Biaxial strain in the (0001) plane and the mean nearest-neighbour distance of Al2PN (R3m)

At which biaxial strain in the (0001) plane does the mean nearest-neighbour distance of Al2PN (R3m) reach 2.0096 Å, within 0.0020 Å? Calculations with PBEsol in VASP answer this. We can compute results at -3, -1.5, 0, +1.5 and +3 %, and at no other setting.

The search begins at 0 %, with a result of 2.0269 Å. A value that is too high calls for a change of setting. Since stretching a crystal usually moves its atoms apart, the change went toward -1.5 %. This gave 2.0179 Å. The last two runs define a straight line. It meets the target near -2.9 %. The nearest setting we can use is -3 %, which gives 2.0105 Å. The result lies within the tolerance. No further runs are needed.